Among 9 crystals that contain nitrogen, we look for an effective hole mass of 0.912 mₑ, within 0.020 mₑ. One candidate at a time, PBEsol calculations in SIESTA 5.4.2 give the effective hole mass. A relaxation with r2SCAN provides the crystal structures for these calculations.

Earlier calculations give the band gap for every candidate, as the following table shows.

| candidate | band gap (eV) |
|---|---|
| Hf3Si3N8 (Imm2) | 1.43 |
| Sc3GaN4 (C2/c) | 0.58 |
| Hf2N2O (C2/m) | 1.92 |
| Y2ScInN4 (Cm) | 0.84 |
| Al3BN4 (Cm) | 3.51 |
| Sc4InN5 (R-3m) | 0.40 |
| YInN2 (I4_1/amd) | 1.19 |
| AlGa3InN5 (Cm) | 0.79 |
| YSc4InN6 (C2/m) | 0.70 |

Among crystals that contain nitrogen, a larger band gap mostly goes with a larger effective hole mass, according to earlier results. This guides which candidate we try.

First comes Y2ScInN4, with a result of 0.525 mₑ. Too low, so we pick Hf3Si3N8, with a larger band gap of 1.43 eV, and get 1.904 mₑ. From the last two points, a straight line gave about 1.01 eV for the band gap at the target. YInN2, with 1.19 eV, was nearest among those left and gave 0.624 mₑ. This search finds no match. Going by the results and the rule that guides the search, the wanted band gap lies between 1.19 eV and 1.43 eV. None of the candidates we have not yet tried fall in that window. The best result remains YInN2's, at 0.624 mₑ.